The task is to find the biaxial strain in the (0001) plane that brings the strain normal to the plane of Mg2ZnO3 (P-3m1) to 1.048 %. A deviation of up to 0.100 % is accepted. We use LDA in CP2K. The available settings are -2, -1, +1 and +2 %. No others can be used.

The first run, at −1 %, gives 0.520 %. The value so far is too low. It is known that a crystal that is stretched in a plane usually gets thinner across it. The next run therefore used −2 % and gave 1.040 %. This is close enough to the target of 1.048 %. The search stops here.